To find a crystal among 15 crystals that contain scandium with a density of 4.51 g/cm³ (within 0.20 g/cm³), I calculated candidates one at a time using PBE in VASP. Below is the mean atomic mass of each candidate, which is known in advance.

| candidate | structure | mean atomic mass (u) |
|---|---|---|
| ScHf2 | P6_3/mmc | 134 |
| Sc2Pb | P6/mmm | 99 |
| ScH3Br2 | P6/mmm | 35 |
| Sc4GeSe | I422 | 55 |
| Sc2SbP3 | P6/mmm | 51 |
| ScTi3N3 | Pm-3m | 33 |
| ScAsS | P1 | 51 |
| Sc3TeBr | Pm-3m | 68 |
| LaScF | P-6m2 | 68 |
| ScCl | P4/mmm | 40 |
| ScAl2N3 | R-3m | 23 |
| ScAl2Sb2As | P4/mmm | 70 |
| ScGaS | P-6m2 | 49 |
| Sc2Cu3 | P-3m1 | 56 |
| Sc3Be | Cu3Au type | 36 |

Going by earlier results for crystals that contain scandium, those with a higher mean atomic mass mostly have a higher density. This guides which one to try.

For Sc2SbP3, the first candidate, the calculation gives 4.25 g/cm³.

To bring the value up, Sc4GeSe is next, as its mean atomic mass is higher (55 u). The result is 4.41 g/cm³.

It falls within the tolerance, so the crystal has been found.